### Formation energy of crystals that contain tantalum: selection of a candidate

The aim is to find which of 14 crystals that contain tantalum has a formation energy of -0.987 eV/atom, within 0.100 eV/atom. The formation energy is calculated for one candidate at a time with r2SCAN in GPAW 26.7.0.

From earlier calculations, the mean nearest-neighbour distance of each candidate is known. The values are given in the following table.

| candidate | mean nearest-neighbour distance (Å) |
|---|---|
| ZrTaSi2 (P4/mmm) | 2.6185 |
| TaNb2N3 (R32) | 2.2228 |
| Ta5VN6 (P-6) | 2.0668 |
| ZrTaF6 (Fm-3m) | 2.0575 |
| TaB2 (P6/mmm) | 2.0016 |
| CsLaTa2O6 (Fm-3m) | 2.2088 |
| Ta3Cu2 (P-3m1) | 2.6022 |
| TaW14Mo (I-42m) | 2.5944 |
| TaVN2 (P-6m2) | 2.1296 |
| Ti2TaVSi4Ge4 (C222) | 2.5515 |
| Ta2S5 (Cmmm) | 2.3760 |
| Zr3TaGe2C2 (Cmm2) | 2.2022 |
| Hf2TaC (Imm2) | 2.3037 |
| TaP4 (P4/mmm) | 2.3022 |

For crystals that contain tantalum, earlier results indicate that the formation energy is mostly higher when the mean nearest-neighbour distance is larger. This rule guided the next choice.

The search begins with Ti2TaVSi4Ge4, which gives -0.356 eV/atom. Because the result is too high, Ta2S5 is calculated next, as its mean nearest-neighbour distance of 2.3760 Å is smaller. It gives -0.793 eV/atom. A straight line through the last two results puts the target at a mean nearest-neighbour distance of about 2.2981 Å. Of the crystals left, TaP4 comes nearest, at 2.3022 Å, and gives -0.235 eV/atom. The result for TaP4 moved away from the target, against the rule of thumb. The mean nearest-neighbour distance therefore does not determine the result alone. Because the result is too high, TaVN2 is calculated next, as its mean nearest-neighbour distance of 2.1296 Å is smaller. It gives -1.043 eV/atom. The result matches the target of -0.987 eV/atom, so this is the crystal sought. The search took four runs.